Calculations with TASK in VASP are used to find, among 10 crystals that contain magnesium, one whose band gap is 1.4 eV within 0.2 eV. Candidates are taken one at a time. The geometries were taken from an earlier relaxation with HSE06. The mean atomic mass of each candidate is already known and is listed below.

```
candidate  structure  mean atomic mass (u)
Mg6SeS5        P-62m                 32.09
MgInAgSe3         Cm                 80.65
MgSiO3          Cmcm                 20.08
Mg3BN3        P4/mmm                 17.96
MgSe        wurtzite                 51.64
Mg2SiGeO6       C2/m                 24.53
MgSnPbSe3       P3m1                 97.85
MgTe       NiAs type                 75.95
MgGeO3          Cmcm                 28.99
CaMg2S3        P-3m1                 30.81
```

Earlier results for crystals that contain magnesium show that those with a higher mean atomic mass mostly have a smaller band gap. This trend, which holds for crystals that contain magnesium, guides the choice of candidates.

1. The first calculation, for CaMg2S3, yields 4.1 eV.
2. This is too high, so the next candidate has a higher mean atomic mass: MgTe, with 75.95 u. It gives 2.6 eV.
3. The value is too high. A crystal with a higher mean atomic mass is taken next, MgSnPbSe3 (97.85 u), and gives 0.9 eV.
4. This is too low, so the next candidate has a lower mean atomic mass: MgInAgSe3, with 80.65 u. It gives 1.4 eV.

Being within the tolerance, this crystal satisfies the search, and no further candidates are examined.